Using PET-MAD-S 1.6 in UPET 0.3.1, I look for the biaxial strain in the (001) plane at which NaLiFe2P2 (P4mm) reaches a strain normal to the plane of 0.6 %, within 0.1 %. Runs are available at -1, -0.5, +0.5 and +1 % and at no other settings.

Run one, at +1 %: -1.2 %. My current result is too low, and a crystal that is stretched in a plane usually gets thinner across it. I therefore chose -0.5 % and obtained 0.6 %. That is within the tolerance, so the search ends here.